### Worked example: a target effective electron mass among crystals of four elements

Find, among 12 crystals of four elements, one with an effective electron mass of 0.409 mₑ within 0.020 mₑ. Each candidate is calculated in turn with PBEsol in VASP 6.6.1.

From earlier calculations, the candidates have the following values of band gap.

```
candidate    structure  band gap (eV)
Al2In2AsP3        Fmm2            1.3
Ba2Bi2Se3O2       C2/m            1.3
CaZnC2O6           R-3            4.0
SrCaZr2O6         Pmm2            3.3
NaLi7HfO6           P1            4.8
Ba3In2O5F2      I4/mmm            1.8
Na3LiZn2S4        Imm2            1.5
BaNa2SiTe4       I-42m            1.0
Li2YTe2F          Cmmm            0.4
Ba2Zr2N3F3       P-4m2            1.7
Lu2YAlO6          I4/m            2.9
Zn3CdSeS3          R3m            1.4
```

Earlier results for crystals of four elements show that a larger band gap mostly goes with a larger effective electron mass. This guides the choice.

The search begins with Zn3CdSeS3, giving 0.136 mₑ. To bring the value up, we choose a larger band gap. Lu2YAlO6 has 2.9 eV and gives 0.355 mₑ. Linear estimate from the last two results: a band gap of about 3.3 eV. The closest remaining candidate is SrCaZr2O6, at 3.3 eV. It gives 0.634 mₑ. Solution. To reach 0.409 mₑ, the wanted crystal would need a band gap between 2.9 eV and 3.3 eV, as follows from the results and the search rule. No untried candidate falls in this interval, and the search closes here. The closest value obtained was 0.355 mₑ, for Lu2YAlO6.